For CO2 (Cmce), we look for the pressure at which the minimum optical phonon frequency equals 68.9 cm⁻¹ within a tolerance of 1.0 cm⁻¹. The answer is found by running r2SCAN+rVV10 calculations in the unnamed plane-wave code at several settings. Calculations in this data set can be run only at 0, 0.5, 1 and 2 GPa, and no intermediate settings are available.

The initial run is made at 0 GPa and gives 65.9 cm⁻¹. The search began at one end of the settings, where the result turned out too low. Only one direction was left open after that, and the following run, at 0.5 GPa, gave 71.5 cm⁻¹. Between the neighbouring settings 0 GPa and 0.5 GPa the result passes the target of 68.9 cm⁻¹, but neither of them lands within the tolerance, and no setting satisfies the search. The nearest result belongs to 0.5 GPa, with 71.5 cm⁻¹. Interpolating linearly between the two gives an estimate of about 0.27 GPa.